Among 13 chlorine-doped crystals, one with a substitution energy of 4.587 eV is wanted. Results within 0.200 eV count as a match. The substitution energy comes from PBE calculations in VASP 6.6.1, done for one candidate after another.

The table below lists the distance to the site's neighbours of each candidate. These values come from earlier calculations.

| candidate | crystal structure | defect | mean distance to neighbours (Å) |
|---|---|---|---|
| Hf2CN | P4/mmm | Cl-doped, cell of 32 atoms | 2.5241 |
| TaNb3O8 | Cmmm | Cl-doped, cell of 24 atoms | 2.5176 |
| Mg2SnPb3S6 | P3m1 | Cl-doped, cell of 36 atoms | 3.1111 |
| ZnCdO2 | R3m | Cl-doped, cell of 28 atoms | 2.5548 |
| La2O3 | P-3m1 | Cl-doped, cell of 30 atoms | 2.7611 |
| MgCdTe2 | P3m1 | Cl-doped, cell of 36 atoms | 2.8699 |
| Pb2SeS | R-3m | Cl-doped, cell of 28 atoms | 3.2139 |
| Ba2ZrTiO6 | P4mm | Cl-doped, cell of 40 atoms | 2.4865 |
| Cs4SnS4 | P-43m | Cl-doped, cell of 36 atoms | 3.4452 |
| Ti3NbAl2C2 | P3m1 | Cl-doped, cell of 32 atoms | 2.2954 |
| Sn2TeS3 | Ima2 | Cl-doped, cell of 24 atoms | 2.8893 |
| BiSb3Te6 | – | Cl-doped, sheet, cell of 20 atoms | 2.9438 |
| PbSe | rock salt | Cl-doped, cell of 32 atoms | 3.2074 |

We use a trend to guide the search. For chlorine-doped crystals, earlier results link a larger distance to the site's neighbours to a lower substitution energy in most cases.

1. The first crystal to be calculated is Cl-doped PbSe. It gives -0.229 eV.
2. Since the value is too low, the search moves to a smaller distance to the site's neighbours. The next candidate is Cl-doped Ba2ZrTiO6, with 2.4865 Å. It gives 4.457 eV.

The result lies within the tolerance. This crystal is the answer, found after two runs.